**Adjusting strain along [11-20] under uniaxial stress to reach a chosen volume per atom in ZrHf2MoN4 (P3m1)**

Goal: a volume per atom of 11.474 Å³ (within 0.008 Å³) for ZrHf2MoN4 (P3m1), to be reached by adjusting the strain along [11-20] under uniaxial stress. All runs used PBEsol in VASP. We could run the calculations at 0, +0.8, +1.6 and +2.4 %, and at no other settings.

Started at 0 %. Result: 11.377 Å³.

Since the value was too low and stretching a crystal usually gives it more volume, the setting was moved to +0.8 %. That run gave 11.426 Å³.

A straight line through the last two runs reached the target at about +1.58 %. The nearest available setting was +1.6 %, which gave 11.477 Å³.

That met the target within the tolerance. The search was closed after three runs.